At which biaxial strain in the (110) plane does the density of Ce2SiSnO8 (I-4m2) reach 5.31 g/cm³, within 0.01 g/cm³? This is answered with PBE calculations in the unnamed code. Possible runs are restricted to the settings -2, -1, 0, +1 and +2 %.

At 0 % the result is 5.38 g/cm³. So far the result is too high. From physics we know that stretching a crystal usually lowers its density. Following that, the next run is at +2 %, which gives 5.31 g/cm³. With this, the target 5.31 g/cm³ is met within the tolerance. The search is complete.